## Searching crystals of four elements for a given band gap

Candidates: 9 crystals of four elements. Target band gap: 2.955 eV, within 0.100 eV. Method: PBE0@PBE in GPAW, one candidate at a time. Before these calculations, each structure was relaxed with r2SCAN+rVV10.

Below, each candidate appears with its known mean atomic mass.

```
candidate    structure  mean atomic mass (u)
Ba2TaBiO6         Pmm2                  76.1
Ge4TeSe2S           Cm                  76.0
GeBi2Sb2S7        P3m1                  79.9
WMo3Te7Se         P3m1                 120.3
Sr2GeSnF8         P4mm                  43.2
GeBi2Sb2Te7       P3m1                 135.6
GeSnPb2F8         P4mm                  63.1
MgZrGe2O5         P3m1                  37.9
LaNbPb2O6         Pmm2                  74.2
```

The choice is guided by earlier results for crystals of four elements. There, a higher mean atomic mass usually means a smaller band gap.

Ge4TeSe2S is calculated first. It gives 1.888 eV.

Too low. Sr2GeSnF8, with a lower mean atomic mass of 43.2 u, comes next. It yields 5.492 eV.

Linear estimate for the mean atomic mass: about 66.3 u. Nearest remaining candidate: GeSnPb2F8, at 63.1 u. Result: 5.248 eV.

That is too high. The next candidate has a higher mean atomic mass: LaNbPb2O6, at 74.2 u. It gives 3.580 eV.

The search ends without a match. Based on the results so far and the rule that guided the search, the wanted crystal should have a mean atomic mass between 74.2 u and 76.0 u. No untried candidate falls in that range. The closest result was that of LaNbPb2O6, at 3.580 eV.